## A crystal with the wanted band gap among crystals that contain lead

To find which of 9 crystals that contain lead reaches a band gap of 0.70 eV (within 0.10 eV), I calculated candidates one after the other using HSE06@PBE in GPAW. The crystal structures were relaxed with PBEsol before these calculations.

The table gives the mean atomic mass, known beforehand, for each candidate.

```
candidate     structure  mean atomic mass (u)
CsPbBr3            Pnma                 116.0
Hf2SnPb3O9         P3m1                  82.8
GePbO2           Cmc2_1                  78.0
Ge2Pb4TeSe4S       Amm2                 120.8
SrHfSnPbO6       P4/mmm                  68.8
Cs2PbO3            Cmcm                  86.8
Pb3As2O8             C2                  69.2
SnPb2TeSe2         I4mm                 136.4
GePbBi2Te5           P1                 148.4
```

To choose, I relied on what earlier results show for crystals that contain lead: where the mean atomic mass is higher, the band gap is mostly smaller.

First up was Cs2PbO3, with a result of 2.97 eV.

With the result too high, Ge2Pb4TeSe4S came next because of its higher mean atomic mass (120.8 u). It gave 0.73 eV.

Since this is within the tolerance, this crystal is the answer, found after two runs.